Selecting from crystals of three elements by elastic constant C33

The goal is an elastic constant C33 of 128 GPa, within 10 GPa. We test 11 crystals of three elements one by one, using PBEsol in VASP 6.6.1. The volume per atom of the candidates, from earlier calculations, is listed below.

\begin{tabular}{lrr}
\hline
candidate & structure & volume per atom (Å³) \\
\hline
LiFeN & P6\_3mc & 10.5 \\
MgZnS2 & P-4m2 & 20.8 \\
GaBP2 & P3m1 & 15.6 \\
MgBi2O6 & P-42\_1m & 13.2 \\
NbCo6W & P-6m2 & 11.3 \\
Cs2PtGe2 & P-3m1 & 44.4 \\
ZrVGe2 & P4/mmm & 17.8 \\
MgAs2O6 & P4\_2/mnm & 9.5 \\
YAuO2 & R-3m & 16.2 \\
SrGa2Cd2 & I4/mmm & 22.8 \\
Ga3InP4 & I-42m & 21.3 \\
\hline
\end{tabular}

The choice follows a trend from earlier results for crystals of three elements: where the volume per atom is larger, the elastic constant C33 is mostly lower.

First, YAuO2: the elastic constant C33 is 292 GPa.

Since the value is too high, we try SrGa2Cd2. Its volume per atom of 22.8 Å³ is larger. The result is 97 GPa.

The last two results suggest, by a linear estimate, a volume per atom of about 21.8 Å³. Ga3InP4 is closest among those left, at 21.3 Å³. It yields 121 GPa.

This crystal is the one sought, and the search stops.